# Effective hole mass of crystals of three elements: screening for a target value

Target: effective hole mass of 0.649 mₑ, within 0.070 mₑ, among 12 crystals of three elements. Method LDA, program GPAW, one candidate per run. The table below lists the band gap for each candidate, as obtained in earlier calculations.

```
candidate        band gap (eV)
SnPbO3 (Amm2)              1.5
CaZn3S4 (P3m1)             1.9
Sc2CS (R3m)                0.7
MoTeSe (P-6m2)             0.6
ZrTiO4 (I-4m2)             2.3
Al3InAs4 (Pm)              1.2
HfSiO4 (Cmmm)              1.7
LaScO3 (P3m1)              3.6
TaAlC2 (P6_3mc)            0.6
ZnCdTe2 (P3m1)             0.8
BiClO (P4/nmm)             2.5
B4PN3 (Cm)                 1.0
```

The selection was guided by earlier results for crystals of three elements, according to which those with a larger band gap mostly have a larger effective hole mass.

1. First run, BiClO: effective hole mass 0.987 mₑ.
2. Since the result is too high, CaZn3S4 follows, its band gap being smaller at 1.9 eV. It gives 0.613 mₑ.

This crystal is the one sought, and the search ends here.